Setting the Fermi velocity of AuHg2Bi (F-43m) by variation of pressure

The aim was to find the pressure at which the Fermi velocity of AuHg2Bi (F-43m) reached 8.3 ×10⁵ m/s, within 0.1 ×10⁵ m/s. This was determined by calculations with PBE in FLEUR MaX-R8.1. The calculations used structures that had previously been relaxed with r2SCAN. Only the settings 0, 1.5, 3 and 6 GPa were accessible to the calculations.

Starting at 0 GPa, the calculation gave a value of 7.8 ×10⁵ m/s. Because the opening run sat at an extreme of the range and its result fell short of the target, the search continued from the one side left open. Setting 3 GPa was tried next and yielded 8.1 ×10⁵ m/s.

Drawing a straight line through the two most recent results gave an estimate of about 5.0 GPa. At 6 GPa, the nearest setting available, the value was 8.3 ×10⁵ m/s. As this was within the tolerance, the search stopped at that point.